Which biaxial strain in the (0001) plane gives the wanted mean nearest-neighbour distance for VGaC2 (P3m1)

To find the biaxial strain in the (0001) plane that gives VGaC2 (P3m1) a mean nearest-neighbour distance of 1.936 Å (within 0.001 Å), I ran GPAW 26.7.0 with PBE at several settings. The calculations can only be done at -1, 0, +1 and +2 %, so those are the values to pick from.

The first run, at 0 %, gave 1.939 Å. So far the value is too high. Since stretching a crystal usually moves its atoms apart, the next setting should be -1 %. It gives 1.936 Å. This lies within the tolerance of the target. The search took two runs.